We search 11 crystals of three elements for a formation energy of -3.16 eV/atom, allowing a tolerance of 0.08 eV/atom. Each candidate is treated individually with VASP 6.6.1 at the PBEsol level. For each candidate, the mean nearest-neighbour distance has been determined in earlier calculations. These values are collected below.

```
candidate,structure,mean nearest-neighbour distance (Å)
AlIn4Sb5,Cm,2.7615
TiSeO,half-Heusler,2.4508
CaAuAs,half-Heusler,2.8092
Zr2TiN3,I4/mmm,2.1729
ScAlO3,P3m1,1.8767
NbVO4,I4_1md,1.9496
YSc5N6,P-3m1,2.2616
MgGeO2,P3m1,2.0096
Hf2N2O,I4/mmm,2.0122
CaPdH3,cubic perovskite,1.9911
HfMoC2,R-3m,2.2108
```

Earlier results for crystals of three elements show that those with a larger mean nearest-neighbour distance mostly also have a higher formation energy. This tendency guides the choice of candidates. The first candidate is Hf2N2O, with a calculated formation energy of -2.34 eV/atom. With the result too high, ScAlO3 is selected for its smaller mean nearest-neighbour distance (1.8767 Å). Its calculated value is -3.21 eV/atom. Accordingly, this is the crystal in question, and the search ends here.